Which of 11 films that contain oxygen has an electron affinity of 5.02 eV, within 0.10 eV? The electron affinity is calculated with vdW-DF-cx in SIESTA 5.4.2, one candidate at a time. Structures had been relaxed with PBEsol before these calculations.

From earlier calculations, the band gap is known for every candidate:

```
candidate,crystal structure,film,band gap (eV)
La2O3(001),P-3m1,18.1 Å,3.92
Al4GeO8(001),C2/m,7.6 Å,1.73
HfO2(100),Pca2_1,7.8 Å,4.08
NbAlO4(100),C2/m,5.8 Å,3.57
Li2NbBiO6(11-20),R-3,5.2 Å,1.12
NaNiO2(100),C2/m,5.0 Å,0.23
HfSiO4(110),F-43m,8.7 Å,0.83
ZrGeO4(001),I4_1/a,5.3 Å,3.70
CdSnO3(0001),R-3,20.0 Å,1.35
Ge2N2O(110),Cmc2_1,9.8 Å,1.96
La2Si3N4O3(100),P-42_1m,7.8 Å,1.74
```

For films that contain oxygen, earlier results link a larger band gap to a smaller electron affinity in most cases, which helps pick the next candidate.

First: HfO2(100). Result: 3.04 eV.

Below the target. Ge2N2O(110) has a smaller band gap, 1.96 eV, and gives 4.57 eV.

The last two results, joined by a straight line, reach the target at a band gap of about 1.34 eV. Of those left, CdSnO3(0001) (1.35 eV) is closest. It gives 4.98 eV.

The result lies within the tolerance, so this is the crystal being sought.